9 crystals that contain magnesium are candidates. Target longitudinal speed of sound: 7.634 km/s, within 0.200 km/s. Each is calculated in turn with MACE-MPA-0 in MACE 0.3.16.

Earlier calculations give the mean nearest-neighbour distance of each candidate:

| candidate | structure | mean nearest-neighbour distance (Å) |
|---|---|---|
| Mg4ZrSiO8 | C2/m | 1.9236 |
| MgCo2O4 | Pmmn | 1.9380 |
| Mg6MnO8 | Fm-3m | 2.0416 |
| Mg8ZnCdO10 | C2/m | 2.1047 |
| Li2MgSnS4 | Pc | 2.4299 |
| Mg3CoO4 | Pm | 1.9835 |
| Mg3Hg2Se5 | I-4m2 | 2.6342 |
| MgHgTeSe | P3m1 | 2.6922 |
| Mg4TeSe3 | R3m | 2.6219 |

Earlier results for crystals that contain magnesium show that those with a larger mean nearest-neighbour distance mostly have a lower longitudinal speed of sound. This guides the choice.

Run 1 is MgHgTeSe, with longitudinal speed of sound at 3.232 km/s.

The value lies below the target, and a candidate with a smaller mean nearest-neighbour distance is taken: Mg3CoO4 (1.9835 Å), which gives 7.544 km/s.

This is the crystal sought, found after two runs.